One by one, 12 crystals that contain magnesium can be calculated with LDA in CP2K. The question is which of them has a formation energy of −0.5425 eV/atom, within 0.0900 eV/atom.

Earlier calculations supply one number per candidate, the mean nearest-neighbour distance:

| candidate | structure | mean nearest-neighbour distance (Å) |
|---|---|---|
| MgIn2S4 | spinel | 2.5050 |
| MgGeO3 | P4mm | 1.8395 |
| MgGeO3 | R-3 | 1.8790 |
| MgMnTeSe | Pmm2 | 2.5426 |
| MgAg2SiSe4 | I-42m | 2.3977 |
| MgAgAs | half-Heusler | 2.6705 |
| Mg2Zn3S5 | R3m | 2.3315 |
| MgGaCu2 | I-4m2 | 2.6385 |
| Ca2Mg2OF6 | Pmmn | 2.0753 |
| Mg4Te3Se | P-4m2 | 2.7059 |
| MgMnSeS | Pmm2 | 2.4232 |
| MgZn3HgS5 | R3m | 2.3323 |

Among crystals that contain magnesium, a larger mean nearest-neighbour distance has mostly gone with a higher formation energy in earlier results, and the search uses this to pick candidates. The first candidate is MgGaCu2, with a formation energy of −0.0628 eV/atom. Since the result is too high, the search turns to MgIn2S4, whose mean nearest-neighbour distance is smaller at 2.5050 Å. Its result is −0.9399 eV/atom. A linear estimate from the last two results points to a mean nearest-neighbour distance near 2.5655 Å. The closest remaining candidate is MgMnTeSe, with 2.5426 Å, and its result is −0.5342 eV/atom. That is close enough to the target to end the search, after three runs, with this crystal.